### Finding the strain along [0001] under uniaxial stress that gives Y2ScAlO6 (R-3) a chosen mean nearest-neighbour distance

The aim here is a mean nearest-neighbour distance of 1.990 Å for Y2ScAlO6 (R-3), to within 0.001 Å, by adjusting the strain along [0001] under uniaxial stress. Each trial is a calculation with PBEsol in VASP. It helps to keep in mind that the calculations cover just -1.6, -0.8, 0, +0.8 and +1.6 %, and nothing beyond these settings.

Starting at 0 %, the calculation returns 1.984 Å. It is known that stretching a crystal usually moves its atoms apart. Because the result obtained so far is too low, the next run uses +0.8 %, and it yields 1.987 Å.

The last two points, joined by a straight line, suggest about +1.60 %. So the next run is at +1.6 %, the nearest setting, with a result of 1.990 Å. This is close enough to the target of 1.990 Å, so the search stops after three runs.